# Finding a crystal with a set mean nearest-neighbour distance among crystals of space group P4/mmm that contain tellurium

This search covers 10 crystals of space group P4/mmm that contain tellurium. It looks for a mean nearest-neighbour distance of 2.9672 Å, within 0.0100 Å. Each run is a PBEsol calculation in GPAW for a single candidate. The mean atomic mass is available for all candidates. The table shows it.

| candidate | mean atomic mass (u) |
|---|---|
| Sn4Te3Se | 117.1 |
| Pb4Te3Se | 161.3 |
| Li3TlTe2Se | 79.9 |
| HgSnTeSe | 131.5 |
| MgCdTe2 | 98.0 |
| Ge4Te3Se | 94.0 |
| CdPbTe2 | 143.7 |
| Al2TeS | 53.4 |
| Pb2TeS | 143.5 |
| TiPbTeO2 | 82.9 |

The choice of candidates relies on earlier results for crystals of space group P4/mmm that contain tellurium. There, the mean nearest-neighbour distance mostly rises with the mean atomic mass. Those with a higher mean atomic mass mostly have a larger mean nearest-neighbour distance. First, TiPbTeO2 is tried. Its mean nearest-neighbour distance is 2.3422 Å. The last result is too low. A crystal with a higher mean atomic mass is next. This is Pb4Te3Se, with a mean atomic mass of 161.3 u. It gives 3.1358 Å. The last two results define a straight line. It reaches the target near a mean atomic mass of 144.6 u. CdPbTe2 is the nearest candidate left, at 143.7 u. It gives 3.1011 Å. Too high. The next pick is Sn4Te3Se, whose mean atomic mass is lower, at 117.1 u. It gives 3.0545 Å. The value lies above the target. So the next candidate should have a lower mean atomic mass. MgCdTe2 is chosen, at 98.0 u. Its result is 2.9727 Å. The calculation for MgCdTe2 gives 2.9727 Å. The target is met after five runs.